The task is to pick out, from 13 crystals of space group C2/m that contain cobalt, a crystal whose density of states near the Fermi level is 0.39 states/eV per atom within 0.03 states/eV per atom. Each candidate is calculated in turn with PBE, using Quantum ESPRESSO 7.5.

The table below gives the known mean atomic mass of each candidate.

```
candidate	mean atomic mass (u)
CoCu2	62
CoIr2Ru	136
Co2NiPdPt2	112
Co2SiGe	55
Co4CuRu	67
Al3Co2Cu	44
Fe3CoPt4	126
Al5Co2	36
FeCo2Te4	98
Al5Co2Ir3	83
CrCoB8	20
Co3Se4	70
Co4Ir	86
```

In earlier results for crystals of space group C2/m that contain cobalt, the ones with a higher mean atomic mass were mostly also the ones with a higher density of states near the Fermi level, and that guided the order of the search.

I started with Fe3CoPt4, which gave 0.62 states/eV per atom. The result lies above the target. The next candidate was FeCo2Te4, with a lower mean atomic mass of 98 u, and it gave 0.72 states/eV per atom. Against the rule of thumb, FeCo2Te4 took the result further from the target. So the mean atomic mass is only part of the picture, and the search continues. Since the result is above the target, I moved to a lower mean atomic mass and took Co4CuRu (67 u), which gave 1.23 states/eV per atom. Here the rule of thumb failed: Co4CuRu moved the result away from the target. Other things besides the mean atomic mass play a part, and the search went on. Since the result is above the target, I moved to a lower mean atomic mass and took CrCoB8 (20 u), which gave 0.33 states/eV per atom. A straight line through the last two results puts the target at a mean atomic mass of about 23 u. Of the candidates left, Al5Co2 comes nearest, at 36 u, and it gave 0.38 states/eV per atom. Since that is close enough to 0.39 states/eV per atom, this crystal is the one the search was meant to find, and the search ends after five runs.